Search of films with (110) faces that contain oxygen for a crystal of given band gap

Question: which of 13 films with (110) faces that contain oxygen reaches a band gap of 3.7 eV, within 0.1 eV? I compute candidates one by one using PBE in VASP.

Known mean nearest-neighbour distances from earlier calculations, one per candidate:

| candidate | crystal structure | film | mean nearest-neighbour distance (Å) |
|---|---|---|---|
| Lu2Si2O7(110) | C2/m | 10.6 Å | 1.74 |
| Ba2CaMoO6(110) | Fm-3m | 12.0 Å | 2.13 |
| Li2O(110) | antifluorite | 13.1 Å | 1.97 |
| Nb2Sn3O10(110) | – | 7 Å, Nb at the surface | 1.95 |
| Zn2CdO3(110) | – | 10 Å, Cd at the surface | 2.01 |
| SiGeO4(110) | I4_1md | 8.7 Å | 1.78 |
| Y2Si2O7(110) | C2/m | 5.4 Å | 1.75 |
| Mg2ZnCdO4(110) | P4mm | 4.4 Å | 2.10 |
| BiVO4(110) | I4_1/amd | 5.2 Å | 1.81 |
| MgCdO2(110) | P4/mmm | 9.2 Å | 2.19 |
| Mg2SO(110) | P4/mmm | 19.4 Å | 2.24 |
| ZnO(110) | zinc blende | 4.9 Å | 1.91 |
| CdO(110) | zinc blende | 5.5 Å | 2.14 |

Earlier results for films with (110) faces that contain oxygen show that those with a larger mean nearest-neighbour distance mostly have a smaller band gap. I use this to guide the choice.

The search begins with BiVO4(110), with a band gap of 3.2 eV. The result is below the target. Next is Y2Si2O7(110), whose mean nearest-neighbour distance is smaller at 1.75 Å. It gives 3.7 eV. This is the crystal I was looking for, so the search ends here.